### Screening crystals that contain strontium by effective electron mass

Here 10 crystals that contain strontium are searched for an effective electron mass of 0.57 mₑ, within 0.02 mₑ, with one candidate at a time calculated by PBEsol in FLEUR. Before these calculations, the structures were relaxed with another method, r2SCAN.

Earlier calculations provide the band gap for every candidate, as collected in the following table.

| candidate | structure | band gap (eV) |
|---|---|---|
| Sr3SeS2 | P-3m1 | 2.20 |
| SrCaO2 | P-3m1 | 3.22 |
| SrTi2PbO6 | P4/mmm | 1.88 |
| SrAlSnH | P3m1 | 0.58 |
| SrHfO3 | cubic perovskite | 3.72 |
| SrMgTe2 | R-3m | 1.70 |
| Sr2SiGeO6 | Fm-3m | 1.33 |
| SrCu2S2 | I4/mmm | 0.98 |
| SrCa2As2 | P-3m1 | 1.50 |
| Sr4Sb2O | I4/mmm | 0.94 |

Since earlier results for crystals that contain strontium show a larger band gap mostly going with a larger effective electron mass, the candidates are chosen accordingly.

The search starts with SrAlSnH, which gives 0.22 mₑ.

With the result below the target, Sr3SeS2 is chosen for its larger band gap of 2.20 eV. It gives 0.40 mₑ.

Since the result is too low, the next candidate has a larger band gap. This is SrCaO2, at 3.22 eV, and it gives 0.57 mₑ.

Since this is within the tolerance of the target value, this crystal is the one that was looked for, found after three runs.